The candidates are 10 crystals that contain aluminium. The goal is a mean nearest-neighbour distance of 2.41 Å, within 0.01 Å. Each candidate is calculated separately with PBE in GPAW 26.7.0. The mean atomic mass of every candidate is already known and is listed below.

| candidate | mean atomic mass (u) |
|---|---|
| LaAl3Cu (I4mm) | 56.68 |
| LaAlGe (P-6m2) | 79.51 |
| AlCoPt (P3m1) | 93.67 |
| VMnAlC (P-3m1) | 36.22 |
| AlIn3SbAs3 (Amm2) | 89.75 |
| Al2Ni (P-3m1) | 37.55 |
| Al4NiRhMo2 (R-3m) | 57.68 |
| Al5Co2Ru3 (P2/m) | 55.60 |
| TiAlCuAg (P4mm) | 61.57 |
| AlGaAg2S4 (Ama2) | 55.09 |

For crystals that contain aluminium, earlier results show a trend. Where the mean atomic mass is higher, the mean nearest-neighbour distance is mostly larger. The choice of candidates follows this trend. The first calculation is for Al5Co2Ru3. The mean nearest-neighbour distance is 2.53 Å. The value exceeds the target. A crystal with a lower mean atomic mass is chosen next: Al2Ni, at 37.55 u. It gives 2.48 Å. This result is too high. The next candidate therefore has a lower mean atomic mass. It is VMnAlC, with a mean atomic mass of 36.22 u. Its result is 2.17 Å. The search is complete, and it did not find the wanted crystal. Its mean atomic mass should fall between 36.22 u and 37.55 u, given the results and the rule used to choose candidates. No remaining candidate falls there. The closest result, 2.48 Å, belongs to Al2Ni. This took three runs in all.